Target: an in-plane stress of -2.9 GPa for ZrHf (WC type), within 0.5 GPa, set by biaxial strain in the (0001) plane. Runs use PBEsol in the unnamed code. The accessible settings are limited to -3, -1.5, +1.5 and +3 %.

Starting at +1.5 % gives 2.6 GPa.

The value so far is too high. Since more stretching needs more tensile stress, the next setting is -1.5 %, which gives -2.8 GPa. The result is within the tolerance, so the search stops here, after two runs.